### Selecting from crystals of space group Pm-3m a crystal with a required elastic constant C11

Out of 13 crystals of space group Pm-3m, I looked for one with an elastic constant C11 of 345.71 GPa, within 10.00 GPa. Each candidate was calculated in turn using PET-OMat-S in UPET.

Earlier calculations give the mean nearest-neighbour distance for every candidate, as shown in the following table.

| candidate | mean nearest-neighbour distance (Å) |
|---|---|
| La3MnBr3 | 3.034 |
| Ti4C3N | 2.157 |
| GaFe3N | 2.012 |
| ZnCo3N | 2.027 |
| GaFe3C | 2.024 |
| Sc3InN | 2.422 |
| Ti3TlN | 2.282 |
| Sc3InC | 2.467 |
| Hf4C3N | 2.309 |
| Mn4P | 2.380 |
| MnIr3N | 2.212 |
| Ca3TaO4 | 2.349 |
| Fe4N | 2.048 |

The choice of candidates was guided by earlier results for crystals of space group Pm-3m, in which a larger mean nearest-neighbour distance is mostly accompanied by a lower elastic constant C11.

The search started with Ca3TaO4, giving an elastic constant C11 of 252.10 GPa. As this is too low, a crystal with a smaller mean nearest-neighbour distance was needed, and MnIr3N, at 2.212 Å, gives 343.11 GPa. MnIr3N comes out at 343.11 GPa, which meets the target of 345.71 GPa, so two runs were enough.